# Which of the single layers has the wanted electron affinity

There are 8 single layers to choose from. The target is an electron affinity of 3.887 eV, with a tolerance of 0.060 eV. The candidates are calculated one after another with r2SCAN in VASP. Before these calculations, all structures were relaxed with LDA.

For each candidate, the band gap is already known from earlier work. The table shows these values.

```
candidate	band gap (eV)
MnSnP2S6	1.48
Sb2Te3	0.94
TaVGeS6	0.27
Sb2S3	1.41
MnSnP2Se5S	1.18
TaVPbS6	0.61
Sb2Te2S	0.75
Sb2Se3	1.03
```

We use a trend to guide the search. For single layers, earlier results link a larger band gap to a smaller electron affinity in most cases.

1. The search begins with TaVGeS6. Its electron affinity is 5.380 eV.
2. The last result is above the target. So I looked for a larger band gap. MnSnP2Se5S has a band gap of 1.18 eV and gives 3.916 eV.

The target of 3.887 eV is met within the tolerance. The search over crystals took two runs.